At what biaxial strain in the (001) plane does K2BrCl (P4/mmm) have a minimum direct gap of 5.887 eV, to within 0.007 eV? I find out with calculations in GPAW 26.7.0, using HSE06@PBE. Before these calculations I relaxed the crystal structures with a different method, PBEsol. Calculations can be done at -1, 0, +1 and +2 % and at no other settings.

The first run, at 0 %, gives 5.980 eV. Too high. To find the direction I need a second point, and at +1 % I obtain 5.933 eV.

The linear estimate through the last two points is +2.0 %. Taking the nearest available setting, +2 %, I obtain 5.887 eV. This result lies close enough to 5.887 eV, and the search ends after three runs.